The goal here is to find the share of N replaced by C at which AlN (wurtzite) has a gap between filled and empty levels of 4.877 eV, within 0.200 eV. We answer this with r2SCAN, using GPAW. Calculations are available at 0, 4.17, 6.25 and 12.5 % and at no other settings.

The first run, at 12.5 %, gives 0.047 eV. The first run was made at an extreme setting, and the result was below the target. This leaves settings on one side only. We therefore try 4.17 % next and obtain 0.948 eV.

That step was in the right direction, but short of the target. A run further on, at 0 %, gives 4.982 eV. With this result close enough to 4.877 eV, the search ends after three runs. An interpolation between the runs places the exact value of 4.877 eV near 0.11 %.